# Setting the thickness of a film with (110) faces so that AlIr (CsCl type) has the required density of states near the Fermi level

The density of states near the Fermi level of AlIr (CsCl type) is to be brought to 0.37 states/eV per atom, within 0.02 states/eV per atom, by choosing the thickness of a film with (110) faces. Each run is a PBEsol calculation in Quantum ESPRESSO. Restrict the search to 4.2, 6.3, 8.5 and 10.6 Å, since these are the only settings at which runs can be carried out.

At 4.2 Å the result is 0.74 states/eV per atom.

The first run, at the outermost setting, gave a value that is too high. With that, the search can only move in one direction. Next comes 6.3 Å, with a result of 0.50 states/eV per atom.

The last step went the right way but not far enough, so we go on to 8.5 Å. It gives 0.41 states/eV per atom.

Not far enough yet. Going on to 10.6 Å gives 0.36 states/eV per atom.

That lies within the tolerance, and the search is complete after four runs.